At which strain along [0001] under uniaxial stress does the band gap of GaInCu2O4 (P-3m1) equal 0.46 eV, within 0.01 eV? Calculations with PBEsol in VASP 6.6.1 settle it. Settings are fixed in advance. They are 0, +0.5, +1 and +1.5 %, and runs are possible at these only.

The opening run uses +1 %. It yields 0.40 eV. The result lies below the target. A second setting is needed to see the trend. At +1.5 %, the value is 0.37 eV.

The last two runs define a straight line. It meets the target near 0.00 %. The run is made at 0 %, the nearest setting, and gives 0.46 eV. The target is met. The search ends here, after three runs.